### Screening crystals that contain nitrogen for a target band gap

This search covers 12 crystals that contain nitrogen. The target band gap is 2.499 eV, within 0.100 eV. Candidates are calculated one after the other with LDA in CP2K.

The candidates and their volume per atom, as known from earlier calculations, are as follows.

| candidate | volume per atom (Å³) |
|---|---|
| MgGeN2 (R-3m) | 9.2 |
| IN2O (R-3m) | 15.0 |
| In5As2P2N (R3m) | 23.9 |
| Al3GaInN5 (R3m) | 11.4 |
| Si3Ge3N8 (C2) | 10.1 |
| Ti4ZnPbN2 (P-6m2) | 13.3 |
| AlB3As2N6 (P3m1) | 10.5 |
| Ge2N2O (Imm2) | 13.3 |
| Ni2NCl (P-4m2) | 12.0 |
| GaAl3N4 (Cm) | 10.4 |
| Sc2GaInN4 (Pm) | 13.4 |
| YSc3Ga3N7 (R3m) | 10.6 |

For crystals that contain nitrogen, earlier results link volume per atom and band gap. A larger volume per atom mostly comes with a smaller band gap. The choice below follows this.

Run 1 is for Sc2GaInN4. It gives 1.695 eV.

The last result is too low, so the search moves to a smaller volume per atom. Al3GaInN5 (11.4 Å³) gives 1.207 eV.

The result of Al3GaInN5 contradicts the rule of thumb. It lies further from the target. The volume per atom is not the only factor. The search goes on. As the value lies below the target, the search continued with MgGeN2, which has a smaller volume per atom of 9.2 Å³ and gives 2.486 eV.

This crystal is the one sought. The search ends.